The question addressed here is at which pressure the minimum direct gap of TiSi5N8 (I-4) comes to 2.784 eV within 0.007 eV. Calculations with LDA in GPAW provide the answer. Calculations are available only at the settings 0, 3, 6 and 9 GPa.

A first calculation at 0 GPa yields 2.729 eV. The value from the first run, made at the end of the available range, is too low. The search accordingly moves to the settings that remain on one side, beginning with 6 GPa, which gives 2.796 eV. The target lies between the results at 0 GPa and 6 GPa, so the next run is made at 3 GPa, between them. It gives 2.763 eV. Between the neighbouring settings 3 GPa and 6 GPa the result passes the target of 2.784 eV, yet neither value is within the tolerance. The best available approximation is 6 GPa, which gives 2.796 eV. Linear interpolation places the target at roughly 4.9 GPa.